To find which of 13 crystals of space group P3m1 that contain selenium reaches a minimum direct gap of 1.14 eV within 0.05 eV, the minimum direct gap is calculated for one candidate after another with PBE in VASP.

Earlier calculations give the formation energy of each candidate:

```
candidate    formation energy (eV/atom)
Zn3Cd3Se2S4                      -0.662
YAgSe2                           -1.083
CaZrSeC                          -0.486
ZnSnTeSe                         -0.328
Mg3Te2Se                         -0.981
Ca2Zn2SeS3                       -1.254
Zn4TeSe2S                        -0.629
Mg3Zn3SeS5                       -1.085
Zn6Hg2SeS7                       -0.592
MgZn3Se4                         -0.833
Cd5PbTe5Se                       -0.426
BePb2SeS2                        -0.434
BeCd2Te2Se                       -0.439
```

Among crystals of space group P3m1 that contain selenium, a higher formation energy mostly goes with a smaller minimum direct gap, according to earlier results. The search uses this.

Run 1 is BePb2SeS2. Its minimum direct gap is 1.23 eV.

To bring the value down, ZnSnTeSe is taken next, with a higher formation energy of -0.328 eV/atom. It gives 1.11 eV.

This is the crystal sought, and the search ends.